Using PET-OMAD-S in UPET 0.3.1, I searched for the biaxial strain in the (100) plane at which TaNbSb2 (Imm2) has a strain normal to the plane of -2.020 %, to within 0.200 %. The available runs cover -1.6, -0.8, +0.8 and +1.6 % and nothing in between.

The first run, at -1.6 %, gives 1.809 %.

With the value too high, I used what is known from physics: a crystal that is stretched in a plane usually gets thinner across it. That pointed me to -0.8 %, and the run gave 0.854 %.

From a straight line through the last two runs I expect the target near +1.61 %, so I go to +1.6 %, the closest available. The result is -1.959 %.

That is close enough, so no further runs were needed.